Here's a search through 9 crystals of two elements for a formation energy of -0.9915 eV/atom (tolerance 0.0400 eV/atom). Each formation energy is an SCAN+rVV10 calculation in VASP, done one candidate at a time.

These are the candidates, along with their mean atomic mass, which is already known:

| candidate | mean atomic mass (u) |
|---|---|
| Ta3Mo (Fm-3m) | 160 |
| PdRh2 (Immm) | 104 |
| NiO2 (CdI2 type) | 30 |
| PbSe2 (Pbcn) | 122 |
| Al2Co (antifluorite) | 38 |
| Cu5Ag (P4/mmm) | 71 |
| SeO2 (Aea2) | 37 |
| PbO2 (rutile) | 80 |
| TiSe5 (Cmcm) | 74 |

The earlier results for crystals of two elements point to a trend: a higher mean atomic mass mostly goes along with a higher formation energy. That's what guides the choice here.

Starting with PdRh2, the calculated formation energy is 0.0860 eV/atom. Since the result is above the target, I picked a crystal with a lower mean atomic mass, NiO2 with 30 u, and got -1.0143 eV/atom. It's within the tolerance, so this is the one. Total: two runs.